This search varies the biaxial strain in the (0001) plane for GaInP2 (P3m1). The target is a minimum direct gap of 1.084 eV, give or take 0.010 eV. The calculations use r2SCAN in VASP 6.6.1. Runs are possible only at -1.5, -0.75, 0, +0.75 and +1.5 %.

The search begins with a run at 0 %, which gives 1.026 eV. This lies below the target. A second run at -0.75 % should show which way to go. It yields 1.088 eV. The tolerance is met, so the search ends. It took two runs in total. Exactly 1.084 eV would fall at about -0.702 %, interpolated between the runs.